Which of these 13 films that contain sulfur has an ionisation energy of 7.141 eV, within 0.100 eV? We calculate the ionisation energy with PBE in GPAW, one candidate at a time. Keep in mind that the structures were not relaxed with the same method: the relaxation was done with PBEsol. From earlier calculations we already know the band gap of every candidate. These values are collected in the following table.

```
candidate,crystal structure,film,band gap (eV)
In2CS(11-20),R3m,3.8 Å,1.05
CdSO4(100),Pmn2_1,9.8 Å,2.87
BaHfS3(11-20),P3m1,8.9 Å,1.82
Zn2TeS(11-20),P3m1,4.0 Å,3.22
Zn2SeS(11-20),R3m,3.9 Å,2.93
Pb2SeS(110),P4/mmm,9.0 Å,0.69
Zn2Cd2TeS3(11-20),–,"8 Å, Te at the surface",2.21
Cd5SeS4(100),Imm2,8.3 Å,1.70
SnS2(110),I-42d,10.2 Å,1.54
ScAl5SeC3S2(10-10),–,"10 Å, Sc at the surface",1.50
PbSnS2(10-10),R-3m,7.1 Å,0.74
MgHg2Te2S(100),Imm2,4.5 Å,1.11
LiScS2(11-20),P-6m2,8.7 Å,1.60
```

Among films that contain sulfur, a larger band gap has mostly gone with a higher ionisation energy in earlier results. This tells us where to look first.

1. The search starts at PbSnS2(10-10), and the ionisation energy we obtain is 4.780 eV.
2. The result is below the target, so the next candidate should have a larger band gap. We take CdSO4(100), whose band gap is 2.87 eV, and get 7.452 eV.
3. The result is above the target, so the next candidate should have a smaller band gap. We take Zn2Cd2TeS3(11-20), whose band gap is 2.21 eV, and get 5.808 eV.

After three runs, the search ends without a match. The results so far, together with the rule that guided the search, place the wanted crystal at a band gap between 2.21 eV and 2.87 eV, but none of the untried candidates falls in that range. The closest result was that of CdSO4(100), at 7.452 eV.